A series of PBEsol calculations with ABINIT 10.8.3 was used to identify the pressure at which the mean nearest-neighbour distance of Si (diamond) comes to 2.3355 Å, within 0.0010 Å. Calculations are available only at the following settings: 0, 1, 2 and 3 GPa.

The first run, at 0 GPa, gives 2.3518 Å.

Because pressure usually brings the atoms closer together, a value that is too high indicates on which side the target lies. The next run was therefore made at 2 GPa and yielded 2.3358 Å. With the target of 2.3355 Å reproduced within the tolerance, the search is complete.